This section searches 10 films with (010) faces that contain oxygen for an ionisation energy of 5.6 eV, with a tolerance of 0.1 eV. We compute the ionisation energy of one candidate after another with PBE in Quantum ESPRESSO 7.5.

For each candidate, the mean nearest-neighbour distance is already known from previous calculations. The table collects these values.

| candidate | crystal structure | film | mean nearest-neighbour distance (Å) |
|---|---|---|---|
| Bi4PClO4(010) | C2/m | 7.8 Å | 2.285 |
| HfGeO4(010) | Cmmm | 10.0 Å | 1.959 |
| MgV2O6(010) | C2/m | 6.9 Å | 1.725 |
| HfSiO4(010) | Cmmm | 9.8 Å | 1.870 |
| YNbO4(010) | Imm2 | 9.9 Å | 1.948 |
| HfO2(010) | P2_1/c | 5.2 Å | 1.981 |
| TiGeO4(010) | Cmmm | 16.3 Å | 1.896 |
| Zr2SnO6(010) | – | 8 Å, Sn at the surface | 2.026 |
| PbSO3(010) | P2_1/m | 8.1 Å | 1.746 |
| ZrHfO4(010) | Pmmn | 5.4 Å | 2.067 |

The choice of the next candidate follows a trend seen in earlier results for films with (010) faces that contain oxygen: a larger mean nearest-neighbour distance mostly comes with a lower ionisation energy.

The first candidate is YNbO4(010), and its ionisation energy comes out as 6.7 eV.

Too high a value calls for a larger mean nearest-neighbour distance. With 2.067 Å, ZrHfO4(010) fits, and its calculation yields 4.9 eV.

From a linear estimate through the last two points, the target requires a mean nearest-neighbour distance near 2.021 Å. The nearest remaining candidate is Zr2SnO6(010), at 2.026 Å, which gives 5.8 eV.

This search does not reach its target of 5.6 eV. After three runs, the results and the guiding rule confine the mean nearest-neighbour distance of the wanted crystal to values between 2.026 Å and 2.067 Å, a range that no untried candidate occupies. The value nearest to it is 5.8 eV, obtained for Zr2SnO6(010).